Question: at which biaxial strain in the (11-20) plane does the volume per atom of Y2Sc2InN5 (R3m) reach 12.97 Å³, within 0.06 Å³? Calculations with PET-OMat-S in UPET are used to find out. The available settings are -4.5, -3, -1.5 and 0 %, and no others can be run.

Beginning with 0 %, the value comes out at 13.08 Å³. Stretching a crystal usually gives it more volume. With the value too high, that points to -1.5 % as the next setting. Result: 12.80 Å³. Result: no setting found. The target, 12.97 Å³, lies between what -1.5 % and 0 % give. These two are neighbours and both fall outside the tolerance. Of the two, 0 % is closer, at 13.08 Å³. A linear estimate places the target near -0.6 %.